We determine, through calculations with PBEsol in the unnamed code, the biaxial strain in the (110) plane at which the mean nearest-neighbour distance of GeO2 (rutile) equals 1.8661 Å within 0.0010 Å. Runs were possible at -2.25, -1.5, -0.75 and 0 % and at no other settings, which limits the question to these points.

Starting at 0 %, the calculation returns 1.8843 Å.

The value so far was too high. Because stretching a crystal usually moves its atoms apart, the next run used -1.5 %, which gave 1.8667 Å.

The value is therefore acceptable, and the search concludes after two runs in total.